The search looks for the biaxial strain in the (010) plane that brings the mean nearest-neighbour distance of Ga2AsP (Cm) to 2.399 Å within 0.003 Å, using MACE-MPA-0 calculations in MACE. Only the settings 0, +1.2, +2.4 and +3.6 % are available for runs.

Starting at +3.6 %, the result is 2.435 Å. The value is too high, and stretching a crystal usually moves its atoms apart. The next setting is therefore +2.4 %, with a result of 2.423 Å. The last two runs give a linear estimate of about 0.0 %, so the next run is at 0 %, the nearest available setting. It gives 2.392 Å. Since the results at 0 % and +2.4 % bracket the target, +1.2 % is tried next and gives 2.408 Å. Neither of the neighbouring settings 0 % and +1.2 % gives a result within the tolerance, although 2.399 Å lies between their results. The nearer result is that of 0 %, 2.392 Å. The target would be reached at about +0.5 % on a straight line between them.